Adjusting biaxial strain in the (001) plane to reach a target band gap in PbF2 (Pnma)

The question is: what biaxial strain in the (001) plane brings the band gap of PbF2 (Pnma) to 4.28 eV, to within 0.01 eV? The calculations use vdW-DF-cx in SIESTA. The available settings are 0, +1.2, +2.4 and +3.6 %. Values between them cannot be run.

Starting at 0 %, the calculation gives 4.18 eV.

The result of the first run, made at the edge of the range of settings, was below the target. This leaves settings on one side only. Of these, +1.2 % is run next, with the result 4.23 eV.

A linear estimate from the last two runs puts the target near +2.4 %. We use the closest available setting, +2.4 %. It gives 4.26 eV.

The linear estimate from the last two runs is about +3.2 %. At +3.6 %, the nearest available setting, the result is 4.28 eV.

The result meets the target of 4.28 eV within the tolerance. The search stops here.